Among 11 crystals of space group P6_3/mmc that contain boron, we seek one whose density is 4.98 g/cm³, to within 0.20 g/cm³. Each candidate is calculated in turn with PBEsol, using VASP 6.6.1. For all candidates, the mean atomic mass is known in advance. The values are as follows.

| candidate | mean atomic mass (u) |
|---|---|
| Ti2GaB | 44.1 |
| AgB | 59.3 |
| Sr3BPO3 | 44.1 |
| AuSiB | 78.6 |
| Ru2B3 | 46.9 |
| NaBC | 15.3 |
| Nb2BS | 57.2 |
| MgAgBO3 | 31.8 |
| Zr2InB | 77.0 |
| LiBC | 9.9 |
| RuB2 | 40.9 |

Earlier results for crystals of space group P6_3/mmc that contain boron show that those with a higher mean atomic mass mostly have a higher density as well. This guides the choice of the next candidate.

For AuSiB, the first candidate, the density is found to be 9.55 g/cm³.

Since the value is too high, the next candidate should have a lower mean atomic mass. We choose RuB2 (40.9 u), which gives 7.75 g/cm³.

The result exceeds the target. We therefore turn to NaBC, whose mean atomic mass is lower at 15.3 u, and obtain 2.68 g/cm³.

From a linear estimate based on the last two results, the target should lie at a mean atomic mass of about 26.9 u. The nearest candidate left is MgAgBO3 (31.8 u), which gives 5.05 g/cm³.

This meets the requirement, and the search is complete after four runs.